### Determination of the biaxial strain in the (010) plane at which TiTa2MoS8 (Pmm2) reaches a specified mean nearest-neighbour distance

The following runs, performed with rev-vdW-DF2 in VASP 6.6.1, seek the biaxial strain in the (010) plane that brings the mean nearest-neighbour distance of TiTa2MoS8 (Pmm2) to 2.4500 Å, with a tolerance of 0.0008 Å. Calculations are available only at the following settings: -0.5, 0, +0.5 and +1 %.

Starting at 0 %, the value obtained is 2.4441 Å. So far the result is too low. It is known that stretching a crystal usually moves its atoms apart. The search therefore moves to +1 %, which yields 2.4519 Å. The results at 0 % and +1 % bracket the target. A run at +0.5 %, which lies between them, yields 2.4480 Å. The search ends without a setting that satisfies the tolerance. The results for +0.5 % and +1 %, which are adjacent among the available settings, bracket the target of 2.4500 Å, yet both fall outside the tolerance. The nearest result is 2.4519 Å, at +1 %. A straight line between the two points meets the target at approximately +0.76 %.